### CaZrO3 (Pnma): setting formation energy by share of O replaced by S

Search over share of O replaced by S for CaZrO3 (Pnma). Target formation energy: -2.31 eV/atom ± 0.07 eV/atom. Method PBE, program CP2K 2026.2. The grid of settings is fixed at 0, 16.7, 58.3, 91.7 and 100 %, so every run has to use one of these.

At 91.7 % the result is -1.89 eV/atom. Result too high, direction unknown. At 100 %: -1.80 eV/atom.

Drawing a line through the last two results gives about 53.0 %. At 58.3 % the result is -2.32 eV/atom. Close enough to the target of -2.31 eV/atom. Search finished.